To find which of 15 crystals of space group P-3m1 reaches a minimum direct gap of 0.84 eV within 0.10 eV, the minimum direct gap is calculated for one candidate after another with PBE in SIESTA.

Candidates and their formation energy, from prior calculations:

| candidate | formation energy (eV/atom) |
|---|---|
| Ag2PtF6 | -1.28 |
| K3Cr2AgO8 | -1.97 |
| CsScMo2O8 | -2.58 |
| Cs4CuRhC4 | 0.07 |
| Ba2Li2Mg2O5 | -2.23 |
| Pb3Te2S | -0.48 |
| Ba2GeTe3 | -1.24 |
| ZrAl2PbO6 | -2.59 |
| ScIn2N3 | -0.60 |
| Ca2Li2Mg2O5 | -2.56 |
| Sr2Li2Mg2O5 | -2.41 |
| K2PtF6 | -2.24 |
| Ba2SrZr3O9 | -3.47 |
| SrCa2F6 | -4.11 |
| CdSn2S3 | -0.58 |

Earlier results for crystals of space group P-3m1 show that those with a higher formation energy mostly have a smaller minimum direct gap. This guides the choice.

1. Starting with Ba2Li2Mg2O5 gives a minimum direct gap of 2.04 eV.
2. Since the value is above the target, a candidate with a higher formation energy follows: Ag2PtF6, at -1.28 eV/atom. Result: 2.00 eV.
3. The result exceeds the target. Next is a crystal with a higher formation energy, Pb3Te2S (-0.48 eV/atom), which gives 0.78 eV.

The target value 0.84 eV is met by this crystal, and the search stops.